# Strain along [0001] under uniaxial stress and the mean nearest-neighbour distance of Ta2Co9Mo (R-3m)

Calculations with PET-OMat-S in UPET were used to find at which strain along [0001] under uniaxial stress the mean nearest-neighbour distance of Ta2Co9Mo (R-3m) came to 2.4871 Å, within 0.0008 Å. The settings open to the runs were limited to -1.6, -0.8, 0, +0.8 and +1.6 %.

The search began at +1.6 %, which gave 2.4981 Å. The value so far was too high. Since stretching a crystal usually moves its atoms apart, the next run used +0.8 %, which gave 2.4967 Å.

This moved toward the target without reaching it, so the search continued in the same direction to −0.8 %, which gave 2.4869 Å. That value was close enough to 2.4871 Å, and the search stopped there, having taken three runs. An interpolation between the results placed exactly 2.4871 Å at about −0.767 %.

Every run mentioned above appears in the table below, in the order it was made.

```
strain (%),mean nearest-neighbour distance (Å)
1.6,2.4981
0.8,2.4967
-0.8,2.4869
```